We look for the biaxial strain in the (0001) plane at which ScInO3 (R-3) has a birefringence of -0.1524, within 0.0010, using PBEsol in VASP. Only the settings -1, -0.5, 0, +0.5 and +1 % are available for runs.

We start at −0.5 % and obtain -0.1575. This is too low, and one run does not tell us which way to go. A second run at +0.5 % gives -0.1682. A linear estimate from the last two runs puts the target near −0.98 %. We run at −1 %, the closest setting available, and get -0.1521. This meets the target of -0.1524 within the tolerance, so no further runs are needed. In total the search took three runs.